## Finding the right shear strain between [1-100] and [0001] for a chosen minimum direct gap in Si4SnC5 (R3m)

For Si4SnC5 (R3m), the aim is a minimum direct gap of 2.47 eV, within 0.01 eV. The question is what shear strain between [1-100] and [0001] gets there, and GFN1-xTB calculations in tblite answer it. Here the choice is restricted: a run can be set up at 0, +2.25, +4.5 and +6.75 %, but nowhere else.

The first run, at 0 %, gives 2.59 eV.

With the first run at a limit of the range and its value too high, the remaining candidates all lie on one side. Trying +4.5 % next gives 2.47 eV.

That is within the tolerance, so the search ends after two runs.